AlNi3 (Cu3Au type): choosing the share of Ni replaced by Pt to reach a given Poisson's ratio

Calculations with the unnamed code at the r2SCAN level were used to find the share of Ni replaced by Pt for which the Poisson's ratio of AlNi3 (Cu3Au type) lies within 0.0010 of 0.2839. Only a fixed set of settings could be run, namely 0, 16.7, 50, 83.3 and 100 %.

I began at 16.7 %, which gave 0.2876.

The result lay above the target, and with only one run the direction was unclear. A run at 0 % gave 0.2843.

Since this value lies within the tolerance, no further runs were needed, and the search took two runs in total.